### A target volume per atom among crystals that contain caesium

Goal: among 11 crystals that contain caesium, one with a volume per atom of 44.460 Å³, within 0.900 Å³. The volume per atom is calculated per candidate with PBE in CP2K. Each candidate's mean atomic mass is already available. The table lists it.

| candidate | structure | mean atomic mass (u) |
|---|---|---|
| Cs2TaCl6 | Fm-3m | 73 |
| Cs2LaLuS4 | C2/m | 88 |
| CsRbAu2 | P4/mmm | 153 |
| CsTlBrCl | P4mm | 113 |
| CsLaTeSe | Pmm2 | 120 |
| Cs2NaPb3I9 | P-3m1 | 137 |
| Cs2Pb2I3Br3 | Pmmm | 130 |
| Cs2NaLaCl6 | Fm-3m | 64 |
| CsAlSO | Imma | 52 |
| CsRbHfCl6 | F-43m | 68 |
| Cs2PdCl6 | Fm-3m | 65 |

For crystals that contain caesium, earlier results link a higher mean atomic mass to a larger volume per atom in most cases. The choice of candidates follows this rule. We start with CsAlSO and obtain a volume per atom of 24.651 Å³. The value is too low. CsLaTeSe, with a higher mean atomic mass of 120 u, comes next and gives 54.085 Å³. Drawing a straight line through the last two results gives a mean atomic mass of about 98 u for the target. Next, then, is Cs2LaLuS4 (88 u), with 30.611 Å³. The last two results, joined by a straight line, point to a mean atomic mass near 107 u. Running CsTlBrCl, whose mean atomic mass of 113 u is the nearest among those left, gives 44.167 Å³. With this result the target of 44.460 Å³ is met, and the search among the crystals is complete.